Searching crystals of two elements for a target volume per atom

Goal: a volume per atom of 15.11 Å³ ± 0.50 Å³ among 9 crystals of two elements. Candidates are calculated one by one (revPBE, Quantum ESPRESSO). The table gives the known mean atomic mass for every candidate.

```
candidate         mean atomic mass (u)
GaRu (CsCl type)                    85
TiRu (CsCl type)                    74
SrTe (rock salt)                   108
BeNi (CsCl type)                    34
SiO2 (rutile)                       20
SnO2 (rutile)                       50
NiRu2 (fluorite)                    87
LiMg (CsCl type)                    16
LuS (rock salt)                    104
```

Guide: for crystals of two elements, earlier results show a larger volume per atom mostly where the mean atomic mass is higher.

Start with GaRu: 14.07 Å³. Too low, hence NiRu2, with mean atomic mass 87 u, which is higher. It gives 14.92 Å³. This matches 15.11 Å³ within the tolerance, so this crystal is the one looked for.